The objective was a Fermi velocity of 4.075 ×10⁵ m/s (tolerance 0.006 ×10⁵ m/s) for Fe (bcc), adjusted through the biaxial strain in the (111) plane. Runs were done in GPAW with WC. The geometries used were taken from prior relaxations with PBEsol. Only the settings 0, +1.5, +3 and +4.5 % were available for runs.

A first calculation at 0 % returned 4.269 ×10⁵ m/s. The search started from an end setting, where the value was found to be too high. This left settings on one side only. +1.5 % followed and yielded 4.164 ×10⁵ m/s. By linear estimate from the two latest runs, the target lay near +2.8 %. The next run used +3 % and gave 4.091 ×10⁵ m/s. The result moved toward the target without reaching it. The search continued to +4.5 %, which gave 4.076 ×10⁵ m/s. With 4.076 ×10⁵ m/s at +4.5 %, the target was reached. The search was closed after four runs.